Using r2SCAN in VASP 6.6.1, we work through 8 crystals that contain hydrogen, one at a time, in search of an effective electron mass of 0.472 mₑ within 0.009 mₑ. The crystal structures come from an earlier relaxation with PBE.

Earlier calculations give the band gap of each candidate, as the following table lists.

| candidate | structure | band gap (eV) |
|---|---|---|
| Li2HCl | P4/mbm | 3.434 |
| Na2HCl | P4/mbm | 3.338 |
| AlTlH4 | C2/c | 1.522 |
| NaTeH6O6F | R3 | 4.194 |
| LaH3O3 | P6_3/m | 4.168 |
| Na2InAgH4O4 | I-42m | 0.752 |
| CsRbP2H4O8 | Pm | 5.618 |
| AlTlH4 | P4/mmm | 0.411 |

Among crystals that contain hydrogen, a larger band gap mostly goes with a larger effective electron mass, according to earlier results. The search uses this to pick the next candidate.

For the first candidate, AlTlH4 (C2/c), the calculation yields 0.428 mₑ.

The result is too low. A larger band gap points to Na2HCl, with 3.338 eV, and the calculation gives 0.474 mₑ.

This crystal meets the target of 0.472 mₑ, and the search stops.